**Effective electron mass among single layers**

Which of 11 single layers has an effective electron mass of 0.115 mₑ, within 0.010 mₑ? The effective electron mass is calculated with PBE+D3 in CP2K 2026.2, one candidate at a time. All structures come from an earlier relaxation with PBE+D3(BJ). For each candidate, the band gap is known from earlier calculations. The table shows these values.

```
candidate      band gap (eV)
In6Se5S                  1.6
GaSe                     2.0
Bi2Sb2Te2Se3S            1.0
Ga3InSe4                 1.8
SnS2                     1.6
BiSb3Te6                 0.8
Hg2GeO4                  2.5
GaIn3Se4                 1.6
InClO                    2.6
CaBiS2F                  0.7
GeP                      1.7
```

For single layers, band gap and effective electron mass mostly rise together in earlier results. A larger band gap thus points to a larger effective electron mass. This rule is limited to single layers.

First comes BiSb3Te6. The calculated effective electron mass is 0.098 mₑ.

Below target. We move to a larger band gap and calculate In6Se5S, at 1.6 eV. This gives 0.193 mₑ.

A straight line through the two latest results hits the target at a band gap of roughly 0.9 eV. The best match left is Bi2Sb2Te2Se3S with 1.0 eV. Its value is 0.108 mₑ.

Its result lies within the tolerance of the target value, 0.115 mₑ. This crystal is the one sought.